This section searches 13 crystals that contain cobalt for one whose mean nearest-neighbour distance is 3.05 Å, within 0.03 Å. Each candidate is calculated in turn with r2SCAN in VASP 6.6.1.

The mean atomic mass of each candidate is already known and is listed below.

```
candidate     structure  mean atomic mass (u)
La2In8Co         P4/mmm                 114.1
Co2Ge          P6_3/mmc                  63.5
CoAsS              P2/m                  55.3
Sc3Co2Ge3          Cmcm                  58.8
CoAg2Sn         Heusler                  98.3
Al2Co            P4/mmm                  37.6
CoNiAsP            Pmm2                  55.9
ZrHfCo4Si4         Cmmm                  61.8
Y3CoO6            P-62m                  42.2
CoRuMo2            P3m1                  88.0
TiCoO3              R-3                  31.0
CoNi2Ru2Si10        R3m                  44.0
Co2Ni                Cm                  58.9
```

Among crystals that contain cobalt, a higher mean atomic mass has mostly gone with a larger mean nearest-neighbour distance in earlier results, and the search uses this as a guide.

The search starts with ZrHfCo4Si4, which gives a mean nearest-neighbour distance of 2.35 Å. This is too low, so a crystal with a higher mean atomic mass is next: La2In8Co, whose mean atomic mass is 114.1 u. It gives 3.05 Å. This matches the target of 3.05 Å, so the search stops with this crystal.